At which biaxial strain in the (001) plane does the volume per atom of LaScO3 (Pnma) come to 13.73 Å³, within 0.04 Å³? We answer this with PBE calculations in Quantum ESPRESSO 7.5. Runs are available at -2.4, -1.2, 0, +1.2 and +2.4 % and at no other setting.

The first run, at 0 %, gives 13.55 Å³.

It is known that stretching a crystal usually gives it more volume. As the present result is too low, the search continues with +1.2 % and finds 13.75 Å³.

This is within the tolerance, so the search ends.

Interpolation between the calculated points gives about +1.08 % for exactly 13.73 Å³.